# Matching a prescribed bulk modulus within a set of crystals of the WC type

Using VASP with PBEsol, bulk modulus is calculated candidate by candidate to find which of 13 crystals of the WC type reaches 377.2 GPa within 10.0 GPa.

The table below lists the volume per atom of each candidate, known from earlier calculations.

| candidate | volume per atom (Å³) |
|---|---|
| AlCu | 13.266 |
| CoPt | 13.063 |
| PbBi | 30.113 |
| WGe | 15.628 |
| MgPt | 15.808 |
| LiIr | 13.143 |
| MoP | 14.143 |
| WSi | 14.685 |
| CrC | 8.048 |
| ZrTe | 23.331 |
| LaY | 32.826 |
| RuMo | 14.311 |
| TaP | 15.498 |

Earlier results for crystals of the WC type indicate that those with a larger volume per atom mostly have a lower bulk modulus, which is used to guide the search.

The first candidate, MoP, gives a bulk modulus of 238.1 GPa. Next is CoPt, whose volume per atom of 13.063 Å³ is smaller. Its result is 255.7 GPa. A smaller volume per atom is needed, and CrC (8.048 Å³) is calculated next, returning 371.7 GPa. With this, the crystal sought is found after three runs.